## Locating the number of layers at which PtS2 (CdI2 type) reaches a target band gap

For PtS2 (CdI2 type), we vary the number of layers until the band gap matches 1.8 eV within 0.1 eV. All runs use PBE+D3(BJ) in VASP. The available settings are limited to 1, 2, 3 and 4 layers.

The search begins at 3 layers, which gives 0.6 eV. The value falls short of the target. To find the direction, we run a second calculation at 2 layers, which gives 0.8 eV. The last step went the right way but not far enough, so we continue to 1 layer. This gives 1.8 eV. The search therefore ends after three runs, since the result falls within the tolerance.